### Which of the crystals that contain calcium comes closest to the wanted formation energy

This page tracks a search through 14 crystals that contain calcium for a formation energy of -3.2004 eV/atom within 0.1000 eV/atom, with each candidate calculated separately in MACE at the MACE-MPA-0 level. Earlier calculations already give the volume per atom of each candidate, as listed in the table below.

| candidate | structure | volume per atom (Å³) |
|---|---|---|
| CaLa2SnO6 | P2_1/c | 14.62 |
| BaCa3O4 | C2/m | 16.14 |
| CaZn2Cd3O6 | P3m1 | 15.61 |
| Ca2SiO4 | P2_1/c | 13.99 |
| BaCaNb2O6 | P4mm | 13.85 |
| SrCaSn2O6 | Amm2 | 13.81 |
| CaGe2 | R-3m | 24.05 |
| KCaIBr2 | Pmma | 40.73 |
| CaSnSe2 | R-3m | 27.88 |
| BaCaYSbO6 | F-43m | 14.97 |
| CaLiLaHf3O9 | P3m1 | 14.08 |
| Ca4Mg7Zn | Amm2 | 27.29 |
| SrCaTi2O6 | Fm-3m | 12.01 |
| SrCaSn | Pnma | 34.64 |

Earlier results for crystals that contain calcium show that those with a larger volume per atom mostly have a higher formation energy, and this guides which candidate to try next.

For CaGe2, the first candidate, the calculation yields -0.4749 eV/atom. That is too high, so a crystal with a smaller volume per atom is next: SrCaTi2O6, whose volume per atom is 12.01 Å³. It gives -3.2622 eV/atom. This is the crystal we were looking for, so the search ends here, after two runs.